This record addresses the following question: which of 12 films with (11-20) faces has a work function of 5.3 eV, within 0.1 eV? The work function is calculated for one candidate at a time with PBEsol in GPAW 26.7.0.

For reference, the mean nearest-neighbour distances of the candidates, taken from earlier calculations, are as follows.

```
candidate	crystal structure	film	mean nearest-neighbour distance (Å)
IrRu(11-20)	R-3m	4.0 Å	2.510
CoNi(11-20)	R-3m	7.3 Å	2.360
MoB2(11-20)	P6/mmm	4.5 Å	1.934
B3AsP2(11-20)	P3m1	4.9 Å	1.940
CuAu2Pd3(11-20)	–	8 Å, Cu at the surface	2.583
RhRu(11-20)	WC type	8.1 Å	2.563
NbAlN2(11-20)	R-3m	5.8 Å	1.982
Co2AsI(11-20)	P-6m2	7.2 Å	2.367
In2Bi(11-20)	P-6m2	10.9 Å	3.161
CdPb(11-20)	WC type	6.8 Å	2.999
AlB2(11-20)	–	8 Å, Al at the surface	1.910
CoCu(11-20)	R-3m	4.9 Å	2.372
```

The search draws on a tendency seen in earlier results for films with (11-20) faces, where those with a larger mean nearest-neighbour distance mostly have a smaller work function.

1. For NbAlN2(11-20), the first crystal calculated, the work function is 4.0 eV.
2. Since the result is below target, MoB2(11-20) is chosen for its smaller mean nearest-neighbour distance of 1.934 Å. It gives 5.3 eV.

This crystal is the one that was sought, and the search ends here.